At which biaxial strain in the (010) plane does the in-plane stress of Al3Ga2InN6 (Cm) reach -4.5 GPa, to within 0.8 GPa? Calculations with PBE in VASP can answer that. The search is confined to -2.4, -1.2, +1.2 and +2.4 %, as these are the only settings at which runs can be made.

The first run, at +1.2 %, gives 4.2 GPa. The result so far is too high, and physics points the way: more stretching needs more tensile stress. Moving accordingly to -2.4 % gives -8.6 GPa. Drawing a straight line through the last two results points to roughly -1.2 %. The closest setting on offer, -1.2 %, yields -4.3 GPa. This lands close enough to the target of -4.5 GPa, and the search stops there.